**Matching a wanted formation energy within crystals that contain tantalum: a computational search**

Which of 13 crystals that contain tantalum has a formation energy of -1.5626 eV/atom, within 0.0800 eV/atom? We calculate the formation energy one candidate at a time with PET-OMat-S+D3(BJ) in UPET.

Earlier calculations provide the following volumes per atom for the candidates.

| candidate | structure | volume per atom (Å³) |
|---|---|---|
| TaSbCl8 | Cmmm | 27.26 |
| TaCu3Te4 | P-43m | 24.56 |
| TaCu3S4 | P-43m | 19.69 |
| TaCu3Te3Se | R3m | 23.81 |
| TaNb2Bi3 | Cm | 22.49 |
| TaPBr8 | P2/m | 28.84 |
| TaBiBr8 | P2/m | 32.05 |
| TaAsCl8 | P2 | 27.42 |
| TaInC2 | P6_3mc | 15.27 |
| YTaBr7Cl | P1 | 32.14 |
| TaAlCl8 | P2 | 28.14 |
| TaCu3Se3S | R3m | 21.06 |
| TaCu3TeSe3 | R3m | 22.31 |

For crystals that contain tantalum, earlier results suggest that the formation energy is mostly lower where the volume per atom is larger, and the search follows this trend.

The first candidate is TaCu3S4, with a formation energy of -0.6173 eV/atom. The value is above the target. The next candidate should have a larger volume per atom. TaSbCl8 has 27.26 Å³, and it gives -1.2631 eV/atom. By a linear estimate the target lies at a volume per atom of about 30.77 Å³. TaBiBr8 (32.05 Å³) is the nearest candidate left and gives -1.0352 eV/atom. The result for TaBiBr8 moved away from the target, against the rule of thumb, so the volume per atom is not all that counts. We continue the search. To bring the value down, the search moves to a larger volume per atom and takes YTaBr7Cl (32.14 Å³), which gives -1.6030 eV/atom. The search ends here, since this crystal is the one that matches -1.5626 eV/atom.